Finding the isotropic strain that gives Cs2AgBiBr6 (Fm-3m) its wanted energy above the undeformed crystal

For Cs2AgBiBr6 (Fm-3m), we search for the isotropic strain that yields an energy above the undeformed crystal of 7 meV/atom within 1 meV/atom, running PBEsol calculations in the unnamed code. Only the settings -3, -2.25, -1.5 and -0.75 % enter the calculations, so the answer must come from among them.

We begin at -3 % and obtain 27 meV/atom.

The current result is too high, and the energy rises as the crystal is deformed further. The next run therefore uses -2.25 % and yields 15 meV/atom.

The direction is right, but the step falls short. At -1.5 %, further along, we obtain 6 meV/atom.

With this result inside the tolerance, the search concludes.

The table below lists every run described above, in the order in which it was made.

```
strain (%)  energy above the undeformed crystal (meV/atom)
-3                                                      27
-2.25                                                   15
-1.5                                                     6
```